Goal: a mean nearest-neighbour distance of 1.906 Å for InCuO2 (P6_3/mmc), within 0.002 Å, by adjusting the biaxial strain in the (11-20) plane. Calculations: PET-MAD-S 1.6, UPET. Runs are possible at -1.6, -0.8, 0, +0.8 and +1.6 % and at no other settings.

I began with 0 % and got 1.918 Å. The result so far is too high. Since stretching a crystal usually moves its atoms apart, I moved to -1.6 %, which gives 1.897 Å.

From a linear estimate over the last two runs, the target should be near -0.91 %. The nearest setting I can use is -0.8 %: 1.907 Å. That is within the tolerance, so the search ends here.